This search looks for the pressure at which ZnF2 (rutile) reaches a lattice parameter a of 4.589 Å, within 0.007 Å. I ran the calculations with PET-MAD-S 1.6 in UPET. Calculations can be carried out at 0, 3, 6, 9 and 12 GPa and at no other setting.

At 0 GPa, the first result was 4.701 Å. The last value was too high. Because pressure usually shortens the lattice parameters, I chose 6 GPa for the next run, and it gave 4.612 Å. The value moved the right way, but not enough. The next run, at 9 GPa, gave 4.575 Å. This search stops without a setting that meets the tolerance. The target of 4.589 Å falls between the results of the adjacent settings 6 GPa and 9 GPa, and neither is close enough. The best available is 9 GPa, which gave 4.575 Å. A linear estimate between them places the target at about 7.9 GPa.